Using rev-vdW-DF2 in Quantum ESPRESSO, we search for the pressure at which WS2 (P6_3/mmc) has a minimum optical phonon frequency of 32.61 cm⁻¹, to within 0.80 cm⁻¹. Calculations are available only at 0, 2, 4 and 6 GPa.

We begin at 6 GPa, which gives 41.37 cm⁻¹. The first run sat at the edge of the available settings and exceeded the target. The search therefore moved inward to 2 GPa, where the result was 32.41 cm⁻¹. The result meets the target of 32.61 cm⁻¹ within the tolerance, ending the search after two runs.